## Finding the pressure at which CoCuAg2 (Pmm2) reaches a target mean nearest-neighbour distance

Which pressure gives CoCuAg2 (Pmm2) a mean nearest-neighbour distance of 2.578 Å, within 0.003 Å? Runs with PBEsol in GPAW 26.7.0 are carried out until this is settled. Only the settings 0, 3, 6, 9 and 12 GPa can be used in the calculations.

The run at 0 GPa serves as a starting point and gives 2.633 Å.
Because the current value is too high and pressure usually brings the atoms closer together, the setting is moved accordingly. The run at 6 GPa gives 2.602 Å.
According to a straight line through the last two points, the target lies at roughly 10.6 GPa. At 12 GPa, the nearest available setting, the value is 2.576 Å.
This result lies within the tolerance of the target, and the search ends here.

The following table records each of the preceding runs, arranged in the order in which they were made.

| pressure (GPa) | mean nearest-neighbour distance (Å) |
|---|---|
| 0 | 2.633 |
| 6 | 2.602 |
| 12 | 2.576 |